## Selecting from crystals that contain tungsten by formation energy

Among 11 crystals that contain tungsten, we seek one whose formation energy is −2.13 eV/atom, to within 0.09 eV/atom. Runs in Quantum ESPRESSO with PBEsol give the formation energy candidate by candidate. From earlier calculations, the candidates have the following mean nearest-neighbour distances:

| candidate | structure | mean nearest-neighbour distance (Å) |
|---|---|---|
| W3MoO12 | P4/mmm | 1.90 |
| VWO4 | Pmn2_1 | 1.93 |
| RuWMo2 | Heusler | 2.69 |
| HfWO5 | Pm | 1.89 |
| AlW2 | Fmmm | 2.68 |
| Ta2V2WC5 | R-3m | 2.14 |
| TaW7 | Im-3m | 2.74 |
| TaNbW2Mo2 | Amm2 | 2.71 |
| AlWMo | I4mm | 2.67 |
| Ti5WC3 | Cm | 2.08 |
| WSiC2 | P-4m2 | 1.94 |

Earlier results on crystals that contain tungsten guide the selection. Where the mean nearest-neighbour distance is larger, the formation energy is mostly higher as well. The candidate AlWMo goes first and gives −0.06 eV/atom. Since the value is too high, we choose WSiC2, whose mean nearest-neighbour distance is smaller at 1.94 Å. Its result is 0.46 eV/atom. Contrary to the guide, the result for WSiC2 drifts from the target. The mean nearest-neighbour distance is only part of the picture. Since the value is too high, we choose HfWO5, whose mean nearest-neighbour distance is smaller at 1.89 Å. Its result is −2.67 eV/atom. The result falls short of the target. We move to a larger mean nearest-neighbour distance and pick VWO4 (1.93 Å), which gives −2.10 eV/atom. The result matches the target of −2.13 eV/atom within the tolerance. This is the crystal the search looks for.